# Crystals that contain iodine: identification of a crystal with a specified maximum zone-centre phonon frequency without LO shift

Which of 12 crystals that contain iodine has a maximum zone-centre phonon frequency without LO shift of 65 cm⁻¹ within 10 cm⁻¹? To answer this, the maximum zone-centre phonon frequency without LO shift was calculated candidate by candidate using SevenNet-0 in SevenNet.

The bulk modulus of each candidate, taken from earlier calculations, is listed below.

| candidate | structure | bulk modulus (GPa) |
|---|---|---|
| CsRb3I2Br2 | I4/mmm | 11.5 |
| KGeI2Br | P4/mmm | 18.5 |
| FePI | Pmn2_1 | 87.3 |
| RbLi2BiI6 | Fm-3m | 21.4 |
| Ba2IN | R-3m | 36.4 |
| MnHI | P6_3/mmc | 24.1 |
| FeAsI | Pmn2_1 | 117.4 |
| Sr2I2O | Cmmm | 28.8 |
| K6IBrO2 | P4/mmm | 19.8 |
| CsCdI3 | cubic perovskite | 20.4 |
| Bi4SbIO4 | C2/m | 32.9 |
| Bi4PIO4 | C2/m | 51.5 |

The choice of candidates relied on earlier results for crystals that contain iodine, in which the maximum zone-centre phonon frequency without LO shift is mostly higher where the bulk modulus is higher. The calculation for Bi4SbIO4, taken first, yields 360 cm⁻¹. Since the value exceeds the target, KGeI2Br was taken next because of its lower bulk modulus of 18.5 GPa. The result is 64 cm⁻¹. With this result within the tolerance, the search is complete. It required two runs.